Which of 10 crystals of space group C2/m that contain oxygen has a bulk modulus of 80 GPa, within 4 GPa? The bulk modulus is calculated for one candidate at a time, with MACE-MPA-0 in MACE. Earlier calculations provide the formation energy of all candidates. They are collected in the table below.

```
candidate    formation energy (eV/atom)
KSn2BiO6                          -1.57
Lu2AlGaO6                         -3.09
HfSiGe2O8                         -2.45
YCu3Au2O6                         -0.97
RuSnPb2O6                         -1.29
YTaO4                             -3.37
Al4GeO8                           -2.86
GaInCu2O4                         -1.35
Mg9ZnCd2O12                       -2.40
Ba2TaBiO6                         -2.70
```

For crystals of space group C2/m that contain oxygen, earlier results link a higher formation energy with a lower bulk modulus in most cases. The choice of the next candidate followed this rule. The search starts with HfSiGe2O8. The result is 216 GPa. The result is above the target. So the next candidate has a higher formation energy: YCu3Au2O6, at -0.97 eV/atom. It gives 79 GPa. This crystal is the one sought. The search needed two runs in total.